For SiGeSn2 (Pmm2), the goal is a volume per atom of 27.36 Å³, with a tolerance of 0.03 Å³. The setting to vary is the biaxial strain in the (001) plane, and each run is a PBEsol calculation in VASP 6.6.1. The available runs cover -0.75, 0, +0.75 and +1.5 % and nothing in between.

Starting from +1.5 %, the calculation gives 28.04 Å³. So far the result is too high, and stretching a crystal usually gives it more volume. That points the search toward +0.75 %, where the value becomes 27.82 Å³. Drawing a straight line through the last two points puts the target near -0.82 %. The closest setting we can use is -0.75 %, and it yields 27.37 Å³. The value meets the target of 27.36 Å³ within the tolerance. The search is complete after three runs.